## Reaching a wanted lattice parameter a in Al3GaAs3P (Pm) by adjusting the share of As replaced by Sb

The question for Al3GaAs3P (Pm) is this: at which share of As replaced by Sb does its lattice parameter a come to 6.70 Å, within 0.03 Å? Calculations with PBEsol in VASP will tell us. Here the choice is limited: a run can be performed at 0, 33.3, 66.7 and 100 %, and at no other setting.

We begin at 100 %, where the calculation yields 6.93 Å.

The first run was made at one end of the range of settings, and its value came out too high. Only settings on one side of it are left to try, so we turn next to 33.3 %, which gives 6.65 Å.

Since the target falls between the values found at 33.3 % and 100 %, the next run is at 66.7 %, in between, and it yields 6.79 Å.

The neighbouring settings 33.3 % and 66.7 % give results on either side of the target of 6.70 Å, yet neither falls within the tolerance. The closer of the two is 33.3 %, with 6.65 Å, and a straight line between the two results would reach the target at about 45 %.